Suppose we need the volume per atom of Cd2HgS3 (Imm2) to be 25.47 Å³, to within 0.02 Å³. At which biaxial strain in the (001) plane does that happen? Calculations with MACE-MPA-0+D3(BJ) in MACE can tell us. You cannot pick any value you like here. Runs are possible at -2.25, -1.5, -0.75 and 0 %, and at no other settings.

Starting at 0 %, the result is 25.57 Å³.

So far the value is too high. Since stretching a crystal usually gives it more volume, the next setting should lie on the side this points to, so we try -0.75 %. It gives 25.50 Å³.

The last step went the right way but not far enough, so we go further, to -1.5 %. This gives 25.42 Å³.

The search ends without a match. The target of 25.47 Å³ lies between the results for -1.5 % and -0.75 %, which are neighbouring settings, but neither result is within the tolerance. The closer one is -0.75 %, with 25.50 Å³. A straight line between the two results reaches the target at about -1.03 %.